### Zn2Sn2AsP3 (C2): setting the mean nearest-neighbour distance by biaxial strain in the (010) plane

Goal: find the biaxial strain in the (010) plane at which the mean nearest-neighbour distance of Zn2Sn2AsP3 (C2) reaches 2.401 Å, within 0.001 Å. Calculations with PBEsol in GPAW are used to answer this. Runs can be done at -1, 0, +1 and +2 % only.

Run 1, at +1 %, comes out at 2.419 Å.

Current result is too high, and stretching a crystal usually moves its atoms apart. That points to 0 %, which comes out at 2.410 Å.

Drawing a straight line through the two latest results puts the target at about -1.0 %, so -1 % is used as the nearest available setting. Result: 2.401 Å.

That meets the target: -1 % gives 2.401 Å, after three runs in total.